The strain along [100] under uniaxial stress at which the volume per atom of CdSnS2 (P4/mmm) reaches 22.379 Å³ within 0.010 Å³ is sought. It is determined by r2SCAN calculations with VASP. Calculations can be carried out only at 0, +1, +2 and +3 %.

The first run, at 0 %, gives 22.268 Å³. It is known that stretching a crystal usually gives it more volume. With the current value too low, +2 % was therefore chosen next, and 22.412 Å³ was obtained. Between 0 % and +2 % the target is crossed. At +1 %, which lies in between, 22.339 Å³ is obtained. The search ends without a match. The results for +1 % and +2 %, which are adjacent settings, bracket 22.379 Å³, yet both fall outside the tolerance. +2 % comes closest, at 22.412 Å³. Linear interpolation places the target at roughly +1.5 %.